The target is a uniaxial stress of -7.6 GPa for Ta3NbC4 (Cmmm), within 1.0 GPa. The setting to vary is the strain along [001] under uniaxial stress. Each run uses PBE in VASP. Only the following settings can be computed: -3, -1.5, +1.5 and +3 %.

At +1.5 %, the first run yields 7.3 GPa. The value so far is too high. We know that more stretching needs more tensile stress. The next setting is therefore -3 %. It gives -16.3 GPa.

Draw a straight line through the last two points. It meets the target near -1.3 %. At -1.5 %, the closest setting, we get -8.0 GPa. That lies within the tolerance. The search took three runs.